This search finds the pressure that gives NbWMo (P3m1) a lattice parameter c of 2.766 Å, within 0.001 Å. Each run is a PW91 calculation in GPAW. Calculations are available only at 0, 2, 4 and 6 GPa.

The first run, at 4 GPa, gives 2.773 Å.
It is known that pressure usually shortens the lattice parameters. The value so far is too high, so the search continues with 6 GPa, which yields 2.766 Å.
The value falls within the tolerance, and no further runs are needed.